Using Quantum ESPRESSO at the PBE level, we search for the biaxial strain in the (001) plane at which the in-plane stress of CrFeNi2 (Pmmm) equals 3.0 GPa within 0.7 GPa. Runs could be performed exclusively at -1.6, -0.8, +0.8 and +1.6 %, and no intermediate settings were considered.

The search starts at -1.6 % and returns -6.9 GPa. The value obtained so far is too low. Since more stretching needs more tensile stress, the next run used +0.8 %, which gave 3.1 GPa. The result agrees with the target of 3.0 GPa within the tolerance, which concludes the search. Between the runs, a value of exactly 3.0 GPa is expected near +0.776 %.